### Choosing the pressure that gives Al5BN6 (P3m1) a target density

Using VASP and r2SCAN, we search for the pressure at which Al5BN6 (P3m1) reaches a density of 3.345 g/cm³ within 0.007 g/cm³. Calculations are available only at the following settings: 0, 2.5, 5, 7.5 and 10 GPa.

At 0 GPa, the first result is 3.278 g/cm³. Recall that pressure raises the density. The value so far being too low, the next run takes 5 GPa, and the result is 3.349 g/cm³. Since this result is within the tolerance of the target, no further run is needed. An interpolated estimate for exactly 3.345 g/cm³ is about 4.72 GPa.